### The strain along [100] under uniaxial stress needed for a target volume per atom in Nb2CN (C2/m)

This search looks for the strain along [100] under uniaxial stress at which the volume per atom of Nb2CN (C2/m) hits 11.350 Å³ to within 0.010 Å³, using r2SCAN as implemented in VASP 6.6.1. Runs are possible only at 0, +1.5, +3 and +4.5 %.

Our first setting is 0 %. It gives 11.067 Å³.

The value so far is too low. Since stretching a crystal usually gives it more volume, the next setting to try is +1.5 %, which gives 11.161 Å³.

The linear estimate from the two latest results is about +4.5 %. At +4.5 %, the nearest available setting, the result is 11.349 Å³.

That meets the target of 11.350 Å³ within the tolerance, so no further runs are needed.